Calculations with LDA in VASP were used to determine at which strain along [100] under uniaxial stress the band gap of Mg7ZnO8 (Cmmm) came to 3.77 eV, within 0.01 eV. Only the settings -2.25, -1.5, -0.75 and 0 % were available for the runs.

At 0 %, the first run gave 3.72 eV.

At the outermost setting the value was too low. This left the settings on one side only, and of these -1.5 % was taken next. It gave 3.81 eV.

A linear estimate from the last two runs put the target at about -0.83 %, so the next run was made at the nearest available setting, -0.75 %. It gave 3.76 eV.

At -0.75 % the result, 3.76 eV, met the target, so no further runs were needed beyond these three runs.